**The pressure that gives Ti (bcc) a chosen density**

The target is a density of 4.89 g/cm³ for Ti (bcc), within 0.01 g/cm³. The setting to vary is pressure. Each run uses PET-OMAD-S in UPET. The settings at which a calculation may be performed are restricted to 0, 1.5, 3 and 6 GPa.

Start at 6 GPa. The result is 5.11 g/cm³. So far the result was too high. It is known that pressure raises the density. That pointed to 1.5 GPa as the next setting. The run gave 4.89 g/cm³. This is within the tolerance. The search ends here.